### Matching the mean nearest-neighbour distance of Ge6SnC (P3m1) to a target through the strain along [0001] under uniaxial stress

At which strain along [0001] under uniaxial stress does the mean nearest-neighbour distance of Ge6SnC (P3m1) reach 2.313 Å, within 0.001 Å? Calculations with r2SCAN in VASP answer this. No setting other than 0, +1, +2 and +3 % can be run.

At +2 %, the starting value is 2.309 Å. The current value is too low. Stretching a crystal usually moves its atoms apart, so +3 % is the next choice, and it gives 2.313 Å. The target, 2.313 Å, is met within tolerance, and the search ends.